Exercise: at which thickness of a film with (11-20) faces does the band gap of MgCdS2 (P3m1) reach 2.35 eV, within 0.01 eV? We answer this with PBEsol calculations in the unnamed plane-wave code. Consider only 6.1, 8.1, 10.2 and 12.2 Å, since runs at any other setting are not possible here.

We begin at 12.2 Å and obtain 2.28 eV. The first value is too low, and it was obtained at an end of the range. Only one direction is left. Setting 8.1 Å gives 2.49 eV. We next take 10.2 Å, between 8.1 Å and 12.2 Å, whose results enclose the target. It gives 2.35 eV. The value is accepted. In total, three runs were made.

All runs are tabulated below in the order performed.

```
thickness (Å)  band gap (eV)
12.2                    2.28
8.1                     2.49
10.2                    2.35
```